This section finds the biaxial strain in the (001) plane that gives KNbO3 (P4mm) a refractive index of 2.477. The tolerance is 0.004. LDA calculations in VASP are used. The choice of setting is limited to 0, +0.75, +1.5 and +2.25 %.

The search begins at +2.25 %, which gives 2.538. The search started at an end of the range. That result is too high. The remaining settings all lie on one side. We run +0.75 % next and obtain 2.479. The target is met within the tolerance, and the search is complete.